**Screening crystals that contain tungsten for a given mean nearest-neighbour distance**

The aim is to find, among 11 crystals that contain tungsten, one with a mean nearest-neighbour distance of 2.422 Å (tolerance 0.010 Å). Each candidate is calculated in turn with rev-vdW-DF2 in CP2K 2026.2. Known values of the mean atomic mass for the candidates:

```json
[
  {"candidate": "WSe3", "structure": "ReO3 type", "mean atomic mass (u)": 105.2},
  {"candidate": "TaWSe2S2", "structure": "P-6m2", "mean atomic mass (u)": 97.8},
  {"candidate": "W3SnS8", "structure": "Imm2", "mean atomic mass (u)": 77.2},
  {"candidate": "Ta2V2WC5", "structure": "R-3m", "mean atomic mass (u)": 70.8},
  {"candidate": "WMoTe2S2", "structure": "P-6m2", "mean atomic mass (u)": 99.9},
  {"candidate": "PtWTe4", "structure": "P2/m", "mean atomic mass (u)": 148.2},
  {"candidate": "ReWS4", "structure": "P-3m1", "mean atomic mass (u)": 83.0},
  {"candidate": "ReW3Se6S2", "structure": "P3m1", "mean atomic mass (u)": 106.3},
  {"candidate": "PdWSeS3", "structure": "P3m1", "mean atomic mass (u)": 77.6},
  {"candidate": "PtWS4", "structure": "C2/m", "mean atomic mass (u)": 84.5},
  {"candidate": "TaNbW2", "structure": "Cmm2", "mean atomic mass (u)": 160.4}
]
```

Earlier results show that, for crystals that contain tungsten, the mean nearest-neighbour distance is mostly larger when the mean atomic mass is higher. This guides which candidate comes next.

Starting with TaWSe2S2, the mean nearest-neighbour distance comes out as 2.514 Å. Since the value is too high, we pick ReWS4 with its lower mean atomic mass (83.0 u) and obtain 2.411 Å. The last two results, joined by a straight line, suggest a mean atomic mass of roughly 84.6 u. The remaining candidate nearest to it, PtWS4 at 84.5 u, yields 2.417 Å. This lies close enough to the target of 2.422 Å, which makes this crystal the answer.